## Finding the biaxial strain in the (0001) plane that gives BN (P-6m2) a chosen minimum direct gap

The question is this. At which biaxial strain in the (0001) plane does the minimum direct gap of BN (P-6m2) reach 4.123 eV, within 0.010 eV? We answer it with calculations using LDA in Elk. These results rest on structures relaxed with r2SCAN+rVV10, which is another method than the one used here. Runs can only be made at 0, +1, +2 and +3 %.

The search begins at 0 %, and this run gives 4.284 eV. The first setting tried was the outermost one available. The value it produced was too high. Only one direction is left open. The next run uses +2 % and returns 4.128 eV. We are now within the tolerance, and the search is complete.